### Search for a target effective electron mass among crystals of three elements

The question is which of 15 crystals of three elements has an effective electron mass of 0.656 mₑ, within 0.020 mₑ. The effective electron mass is calculated for one candidate at a time with PBE+D3(BJ) in CP2K. The underlying structures are those obtained from an earlier relaxation with r2SCAN. Earlier calculations provide the band gap for every candidate. These values are given in the following table.

```
candidate         band gap (eV)
Al2B3Sb5 (C2)              0.73
B3PN2 (Imm2)               0.86
K2SnBr6 (P4/mnc)           1.53
Cd3Se2S (R3)               0.71
LiInS2 (I-42d)             2.21
Si11GeN16 (P1)             4.47
K2TeBr6 (P4/mnc)           2.15
MgCd2S3 (Imm2)             1.68
Al2In3Sb5 (C2)             0.35
Mg2Ge3O8 (C2/m)            3.28
K2PbBr6 (P4/mnc)           0.77
AlGa4As5 (R3m)             0.64
K2GeBr6 (P4/mnc)           0.93
LiInTe2 (I-42d)            1.39
Al2Ga3Sb5 (C2)             0.59
```

In earlier results for crystals of three elements, the effective electron masses and band gaps mostly rise together: a larger band gap goes with a larger effective electron mass. The search draws on this. The first calculation concerns MgCd2S3. Its effective electron mass comes out at 0.177 mₑ. As the value is too low, a candidate with a larger band gap is selected, namely Si11GeN16, with 4.47 eV. Its result is 0.665 mₑ. This lies within the tolerance, and the crystal is accordingly the one being looked for.